**Crystals that contain tantalum: looking for a given volume per atom**

The task is to find which of 11 crystals that contain tantalum has a volume per atom of 15.328 Å³, within 0.200 Å³. We calculate the volume per atom for one candidate at a time with PBEsol in SIESTA 5.4.2.

We already know the mean atomic mass of all candidates. Here it is:

| candidate | mean atomic mass (u) |
|---|---|
| TaAlFe2 (Heusler) | 80 |
| KLaTa2O6 (P4/mmm) | 64 |
| Na2TaNbO6 (R3) | 42 |
| Zr2TaSi2 (P4/mbm) | 84 |
| TaVP2 (Imm2) | 73 |
| Ba3SrTaNbO9 (P3m1) | 61 |
| ZrTiTaNiSi4 (Pm) | 61 |
| Ba2TaRuO6 (P4/mmm) | 65 |
| TaNbAg2O6 (R-3) | 59 |
| LaTaPb2O6 (C2/m) | 83 |
| Ta2GaMo (Heusler) | 132 |

The choice is guided by what earlier results show for crystals that contain tantalum: where the mean atomic mass is higher, the volume per atom is mostly larger as well. First we calculate KLaTa2O6 and get 12.936 Å³. We are below the target. The next crystal, Zr2TaSi2, has a higher mean atomic mass (84 u) and gives 17.279 Å³. A linear estimate from the last two results points to a mean atomic mass of roughly 75 u. The closest candidate left is TaVP2, at 73 u, which gives 14.302 Å³. Drawing a straight line through the last two points, we expect the target near a mean atomic mass of 77 u. We pick TaAlFe2 (80 u), the nearest remaining, and get 12.597 Å³. The result for TaAlFe2 breaks the rule of thumb, a reminder that the mean atomic mass is not the only factor. The search continues. To bring the result up, we choose LaTaPb2O6, whose mean atomic mass of 83 u is higher. Its result is 15.341 Å³. Its value is close enough to 15.328 Å³, which makes it the crystal we wanted. The search took five runs.